Using SIESTA 5.4.2 and PBEsol, the ionisation energy of 9 films that contain cadmium is calculated candidate by candidate until one reaches 5.019 eV within 0.020 eV. All geometries come from an earlier relaxation with r2SCAN. For each candidate, the band gap from earlier calculations is listed here.

```json
[
  {"candidate": "Cd5TeSe2S2(100)", "crystal structure": "I-4m2", "film": "8.6 Å", "band gap (eV)": 1.29},
  {"candidate": "HgCdTe2(110)", "crystal structure": "Pmc2_1", "film": "8.0 Å", "band gap (eV)": 1.22},
  {"candidate": "Cs4CdAsP(11-20)", "crystal structure": "R3m", "film": "15.5 Å", "band gap (eV)": 0.50},
  {"candidate": "CdBiS2Br(100)", "crystal structure": "C2/m", "film": "13.3 Å", "band gap (eV)": 0.82},
  {"candidate": "Cd4Te2SeS(11-20)", "crystal structure": "R3m", "film": "8.8 Å", "band gap (eV)": 1.50},
  {"candidate": "Zn2CdHg2Te5(010)", "crystal structure": "Imm2", "film": "4.5 Å", "band gap (eV)": 1.91},
  {"candidate": "CdHgTeS(11-20)", "crystal structure": "R3m", "film": "6.7 Å", "band gap (eV)": 1.41},
  {"candidate": "Cd3TeSe2(110)", "crystal structure": "Cmc2_1", "film": "13.0 Å", "band gap (eV)": 1.31},
  {"candidate": "Cd5SeS4(11-20)", "crystal structure": "R3m", "film": "4.2 Å", "band gap (eV)": 2.32}
]
```

For films that contain cadmium, a larger band gap mostly goes with a higher ionisation energy, as earlier results show. We use this to choose. Starting with HgCdTe2(110), the calculation gives an ionisation energy of 5.154 eV. To bring the value down, CdBiS2Br(100) is calculated (band gap 0.82 eV, smaller): 5.030 eV. Since this crystal meets the target, the search is complete after two runs.